# Shear strain between [010] and [001] needed for a chosen mean nearest-neighbour distance in FeCo5 (P2/m)

The mean nearest-neighbour distance of FeCo5 (P2/m) should come to 2.4648 Å, within 0.0010 Å. I search over the shear strain between [010] and [001], with PET-OMat-S in UPET. Only 0, +1.2, +2.4 and +3.6 % can be computed, so I stay with those.

The first run, at 0 %, gives 2.4775 Å.

I started at one end of the available settings and the value was too high. Every remaining setting lies on one side. With +1.2 % the value is 2.4726 Å.

From a straight line through the last two runs: about +3.1 %. Next run at +3.6 %, the closest I can use. Result: 2.4539 Å.

A linear estimate gives about +2.2 %. I take +2.4 %, the nearest setting, and get 2.4644 Å.

That meets the target of 2.4648 Å, and I end the search.